**Finding a specified transverse speed of sound among crystals of two elements**

Among 10 crystals of two elements, we seek one whose transverse speed of sound equals 3.81 km/s within 0.10 km/s. The transverse speed of sound is computed with HSE06 in the unnamed code, for a single candidate per run. Earlier calculations already give the mean nearest-neighbour distance for every candidate. These values are collected in the following table.

| candidate | structure | mean nearest-neighbour distance (Å) |
|---|---|---|
| Au4W | I4/m | 2.816 |
| AuPb | NiAs type | 2.901 |
| V2Al | I4/mmm | 2.548 |
| Ir3Ge | I4/mcm | 2.508 |
| Ta3In | P4/mmm | 2.867 |
| Al3Co | P6_3/mmc | 2.405 |
| MgSe | rock salt | 2.733 |
| TiO2 | Fd-3m | 1.800 |
| PbS | rock salt | 2.984 |
| NbGe2 | P6_222 | 2.659 |

To guide the choice, we rely on a trend seen in earlier results for crystals of two elements: where the mean nearest-neighbour distance is larger, the transverse speed of sound is mostly lower. We begin with Al3Co. Result: 4.23 km/s. The value exceeds the target. A candidate with a larger mean nearest-neighbour distance is V2Al (2.548 Å), and its result is 4.54 km/s. Contrary to the rule of thumb, V2Al took us further from the target. The mean nearest-neighbour distance evidently does not decide everything, and the search goes on. We are above the target and go to a larger mean nearest-neighbour distance: the calculation for MgSe, with a mean nearest-neighbour distance of 2.733 Å, yields 3.29 km/s. A straight line through the two latest points gives a mean nearest-neighbour distance of about 2.656 Å. The nearest candidate left is NbGe2 (2.659 Å), which gives 3.88 km/s. Hence this crystal is the one we set out to find, and the search ends.